# Finding a wanted change in volume per atom among point defects in crystals that contain platinum

Among 13 point defects in crystals that contain platinum, one is sought whose change in volume per atom equals 2.1 % within 0.1 %. Each candidate is calculated in turn with r2SCAN+D3(BJ) in the unnamed code. The table below lists the distance to the site's neighbours of each candidate, taken from earlier calculations.

| candidate | crystal structure | defect | mean distance to neighbours (Å) |
|---|---|---|---|
| PtS2 | CdI2 type | 25% V | 2.395 |
| Pt5Te2Se8 | P3m1 | As-doped, cell of 45 atoms | 2.506 |
| PtTe2 | CdI2 type | I-doped, cell of 27 atoms | 2.853 |
| TaPt3Se4S4 | P3m1 | Br-doped, cell of 36 atoms | 2.840 |
| HfPtTe2Se2 | P3m1 | Sb-doped, cell of 24 atoms | 2.632 |
| TiNb2PtS8 | P3m1 | Hf-doped, cell of 48 atoms | 2.515 |
| PtSnS4 | P-3m1 | 11.1% In, +2% biaxial strain in the (0001) plane | 2.621 |
| PtSnSe2S2 | Imm2 | 6.25% Cl | 2.631 |
| PtSnSeS3 | P3m1 | Bi-doped, −0.8% biaxial strain in the (0001) plane, cell of 24 atoms | 2.988 |
| Hf2PtS6 | P-3m1 | P-doped, cell of 36 atoms | 2.540 |
| Pt2Sn3S10 | C2/m | Cl-doped, cell of 45 atoms | 2.738 |
| PtTeSe | P3m1 | 11.1% P | 2.451 |
| Pt2TeSe2S | P3m1 | 11.1% Cl | 2.552 |

The choice is guided by earlier results for point defects in crystals that contain platinum, in which a larger distance to the site's neighbours was mostly accompanied by a larger change in volume per atom. The first calculation is made for I-doped PtTe2 and yields 1.4 %. This is too low, so the next candidate should have a larger distance to the site's neighbours: Bi-doped PtSnSeS3, with 2.988 Å. It gives 2.2 %. That result is within the tolerance, so this is the crystal that was sought.